The question is which of 8 crystals of space group Cm that contain sulfur has an effective electron mass of 0.07 mₑ, to within 0.01 mₑ. Candidates are calculated one after the other with LDA in GPAW 26.7.0. All calculations start from structures that had been relaxed with r2SCAN. Earlier calculations give the minimum direct gap of each candidate. The values are listed below.

| candidate | minimum direct gap (eV) |
|---|---|
| ZnPb3Se2S2 | 1.3 |
| Mg3HgSe2S2 | 1.1 |
| Sc2Ge2Te3S2 | 0.8 |
| Zn2BeHg3S6 | 0.3 |
| Ge5Te4S | 0.7 |
| Zn3HgSe2S2 | 0.5 |
| HgPb3Se2S2 | 1.1 |
| Ge2Bi2Te3S2 | 0.6 |

In crystals of space group Cm that contain sulfur, the effective electron mass has mostly increased with the minimum direct gap in earlier results. The search relies on this tendency when choosing candidates.

The first candidate is Sc2Ge2Te3S2. Its effective electron mass comes out as 0.64 mₑ. Too high a value calls for a smaller minimum direct gap. The candidate Zn2BeHg3S6, with 0.3 eV, is calculated next and gives 0.07 mₑ. It meets the target of 0.07 mₑ within the tolerance. The search ends after two runs.